A target band gap among crystals of space group I-42m

Which of these 14 crystals of space group I-42m has a band gap of 3.50 eV, give or take 0.10 eV? We go through them one by one, computing the band gap with mBJ in VASP 6.6.1. The starting point is a set of structures relaxed with PBEsol, a different method from the one behind these results.

We already know the mean atomic mass of all the candidates:

| candidate | mean atomic mass (u) |
|---|---|
| LaYAl2O6 | 37.8 |
| YScAl2O6 | 28.4 |
| Cd4Te2SeS | 102.0 |
| GaInTl2Se4 | 113.6 |
| GeSn3O8 | 46.4 |
| ScAl2GaO6 | 26.5 |
| Rb2HgSnTe4 | 125.1 |
| RbLaSn2O6 | 55.8 |
| Cu2ZnSnSe4 | 78.4 |
| Cs2HgSnTe4 | 136.9 |
| LuScAl2O6 | 37.0 |
| K2HgSnTe4 | 113.5 |
| ScAl2BiO6 | 40.4 |
| ScHf2AgO6 | 60.6 |

We lean on earlier results for crystals of space group I-42m here, which show that those with a higher mean atomic mass mostly have a smaller band gap.

First up is K2HgSnTe4, which gives 0.85 eV. We're below the target, so we pick GeSn3O8, whose mean atomic mass of 46.4 u is lower. That gives 2.50 eV. Since that is too low, ScAl2GaO6, with a lower mean atomic mass of 26.5 u, is next. Result: 3.78 eV. A straight line through the last two results puts the target at a mean atomic mass of about 30.9 u. Among the candidates left, YScAl2O6 comes nearest with 28.4 u, and it gives 4.17 eV. The rule of thumb let us down with YScAl2O6, whose result moved away from the target. The mean atomic mass is only part of the picture, and we continue. We're above the target, so we pick ScAl2BiO6, whose mean atomic mass of 40.4 u is higher. That gives 3.60 eV. With that result, close to 3.50 eV, this crystal is the one the search was looking for.